# Screening crystals of space group P3_121 that contain oxygen for a given density

This section searches 11 crystals of space group P3_121 that contain oxygen for one with a density of 3.86 g/cm³ within 0.10 g/cm³. Each candidate's density is calculated in turn with PBE, using VASP. The search is guided by the mean atomic mass, which is already known for all candidates:

```
candidate  mean atomic mass (u)
AlAsO4                    27.65
GeO2                      34.88
HfO2                      70.16
CO2                       14.67
AlPO4                     20.33
AlBiO4                    49.99
BaZnO2                    58.68
AlSbO4                    35.46
AlNO4                     17.50
SiO2                      20.03
BAsO4                     24.95
```

The choice is guided by earlier results for crystals of space group P3_121 that contain oxygen, in which a higher mean atomic mass usually accompanies a higher density.

Starting with CO2 gives a density of 3.30 g/cm³. The result lies below the target. The next choice, BAsO4, has a higher mean atomic mass of 24.95 u and gives 3.81 g/cm³. This is the crystal that was sought, and the search ends here.